# Shear strain ε_xy needed for the target energy above the undeformed crystal of KMgF3 (cubic perovskite)

Using PBE in the unnamed code, we search for the shear strain ε_xy at which the energy above the undeformed crystal of KMgF3 (cubic perovskite) equals 2.9 meV/atom within 0.1 meV/atom. Only the settings +0.33, +0.67, +1, +1.33, +1.67 and +2 % are available for runs.

The first run, at +1.33 %, gives 1.3 meV/atom. So far the result is too low, and the energy rises as the crystal is deformed further. The search therefore moves to +2 %, giving 2.9 meV/atom. With 2.9 meV/atom at +2 %, the target is met after two runs.